# Thickness of a film with (100) faces required for a target work function in YIr2Si2 (I4/mmm)

Question: at which thickness of a film with (100) faces does the work function of YIr2Si2 (I4/mmm) reach 4.376 eV, within 0.002 eV? The answer is obtained from PBE calculations in VASP. Lattice parameters and atomic positions come from an earlier relaxation with LDA. Calculations are available only at 6, 8, 10 and 12 Å.

The search begins at 12 Å with a result of 4.337 eV.

Run 1 was placed at a boundary setting and returned a value below the target. All remaining candidates lie on one side of it. The next run, at 10 Å, returned 4.376 eV.

This is within the tolerance of the target, and the search ends.